A crystal with a set mean nearest-neighbour distance, chosen from crystals that contain yttrium

Among 12 crystals that contain yttrium, the aim is to find a crystal with a mean nearest-neighbour distance of 2.629 Å, within 0.030 Å. The calculations use LAK in VASP 6.6.1 and treat one candidate at a time.

The following table lists the candidates and their mean atomic masses, which are already known.

| candidate | structure | mean atomic mass (u) |
|---|---|---|
| LuYAl2O6 | P4/mmm | 41.38 |
| YScAlN3 | P3m1 | 33.81 |
| YCu | CsCl type | 76.23 |
| YAlN2 | R3m | 35.98 |
| Y6Al2N | Fm-3m | 66.82 |
| Y6ScInN8 | R-3m | 50.33 |
| YSc2Al2N5 | R3m | 30.28 |
| Y3Sc3FeP2 | Amm2 | 57.71 |
| YSc2InN4 | P2/m | 43.71 |
| LuYAl2O6 | R32 | 41.38 |
| Y2O3 | Pbcn | 45.16 |
| YSc2Ga2N5 | R3m | 38.83 |

Earlier results for crystals that contain yttrium show that those with a higher mean atomic mass mostly have a larger mean nearest-neighbour distance. This guides the choice of the next candidate.

The search starts with YScAlN3, which gives a mean nearest-neighbour distance of 2.234 Å. This is below the target, and Y6ScInN8 is chosen next for its higher mean atomic mass of 50.33 u. It yields 2.422 Å. A straight line through the last two results puts the target at a mean atomic mass of about 68.52 u. Of the candidates left, Y6Al2N comes nearest (66.82 u), and it gives 2.611 Å. The search ends here, as this crystal is the one that was looked for.